Calculations with HSEsol in VASP are run on 8 crystals of three elements in turn. The aim is a band gap of 3.9 eV. The tolerance is 0.2 eV. The crystal structures were relaxed beforehand with LDA. The mean atomic mass of every candidate is already known and is listed below.

```
candidate,mean atomic mass (u)
LiNbO3 (R-3c),30
NaLiO (P6_3/mmc),15
Fe3RhN (Pm-3m),57
ZnSnSb2 (I-42d),107
W2MoSi6 (C222),70
LiZnAs (half-Heusler),49
BaZrO3 (cubic perovskite),55
Ti3SnO8 (C2/m),33
```

Among crystals of three elements, a higher mean atomic mass mostly goes with a smaller band gap. The search uses this to choose the next candidate.

The search starts with NaLiO. The result is 5.1 eV. This result is too high. The next candidate therefore has a higher mean atomic mass. It is Ti3SnO8, with a mean atomic mass of 33 u. Its result is 3.2 eV. The last two results define a straight line in mean atomic mass. This line meets the target near 26 u. LiNbO3 is nearest to that, at 30 u, and gives 3.8 eV. The target of 3.9 eV is met by this crystal. The search stops after three runs.